**KNbO3 (R3m): finding the shear strain between [11-20] and [1-100] for a given minimum optical phonon frequency**

Find the shear strain between [11-20] and [1-100] that brings the minimum optical phonon frequency of KNbO3 (R3m) to 140.71 cm⁻¹ within 4.00 cm⁻¹. Calculations use PBEsol in VASP. The runs are restricted to 0, +1.5, +3 and +4.5 %, and no other settings are available.

A first calculation at 0 % yields 179.46 cm⁻¹. The first run, at the outermost setting, gave a value that is too high. With that, the search can only move in one direction. Next comes +3 %, with a result of 137.95 cm⁻¹. This is within the tolerance of the target, so the search ends here.